The question was at which shear strain between [001] and [110] the minimum direct gap of SiC (zinc blende) comes to 4.474 eV, within 0.020 eV. I answered it by calculations with PBE in GPAW. As it stands, we can compute results at 0, +1.2, +2.4 and +3.6 % and at no other settings.

I began at 0 %, which gave 4.522 eV.

With the extreme setting of the first run giving too high a result, every remaining candidate lay on a single side of it. Of these, +2.4 % was tried next, and the calculation returned 4.358 eV.

A linear estimate from the last two runs places the target at about +0.7 %. I ran the nearest available setting, +1.2 %, and obtained 4.444 eV.

I was not able to find a setting that reaches the target. The results for 0 % and +1.2 %, which are adjacent among the available settings, bracket 4.474 eV without either being within the tolerance. The closest result is that of +1.2 %, 4.444 eV. On a straight line between the two, the target would be reached at about +0.7 %.